Among 14 crystals of space group P3m1 that contain sulfur, one with a maximum zone-centre phonon frequency without LO shift of 289.9 cm⁻¹ is sought. The tolerance is 4.0 cm⁻¹. Calculations use PET-OMAD-S in UPET 0.3.1 and cover one candidate per run.

Known mean atomic masses of the candidates:

| candidate | mean atomic mass (u) |
|---|---|
| MgZnCdS3 | 49.7 |
| Mg2HgS3 | 57.6 |
| MgHg3Se2S2 | 106.0 |
| Zn6Te3Se2S | 80.4 |
| CdCu3Se2S2 | 65.6 |
| Zn7CdTe2S6 | 63.6 |
| Cd3TeS2 | 88.2 |
| CaZn3S4 | 45.6 |
| Mg2SeS | 39.9 |
| Zn2Cd4TeS5 | 72.4 |
| ZnPb2SeS2 | 103.8 |
| ZnHgSeS | 94.3 |
| Hg3SeS2 | 124.1 |
| Mg5CdTe3S3 | 59.4 |

Among crystals of space group P3m1 that contain sulfur, a higher mean atomic mass mostly goes with a lower maximum zone-centre phonon frequency without LO shift. Earlier results show this. The search uses it as a guide.

First, Mg5CdTe3S3 is tried. Its maximum zone-centre phonon frequency without LO shift is 366.1 cm⁻¹. Since the value is too high, ZnPb2SeS2 follows. Its mean atomic mass of 103.8 u is higher. The calculation gives 259.2 cm⁻¹. Linear estimate: mean atomic mass of about 91.0 u. Nearest remaining candidate: Cd3TeS2, at 88.2 u. Result: 289.8 cm⁻¹. Its value meets the target of 289.9 cm⁻¹ within the tolerance. The search stops with this crystal.